The task is to find the thickness of a film with (10-10) faces at which Cr2AlC (P6_3/mmc) has a surface energy of 2.854 J/m², within 0.003 J/m². The calculations use MACE-MPA-0 in MACE. Results can be obtained at 4.9, 7.4, 9.8 and 12.3 Å only.

A first calculation at 4.9 Å yields 2.700 J/m².

At the extreme setting of the first run, the value is too low. This leaves settings on one side only. The search moves to 7.4 Å. It gives 2.829 J/m².

That moved toward the target but stopped short. A run further on, at 12.3 Å, gives 2.862 J/m².

The target lies between the results at 7.4 Å and 12.3 Å. So the next run is at 9.8 Å, between them. It gives 2.854 J/m².

This meets the target of 2.854 J/m². The search took four runs.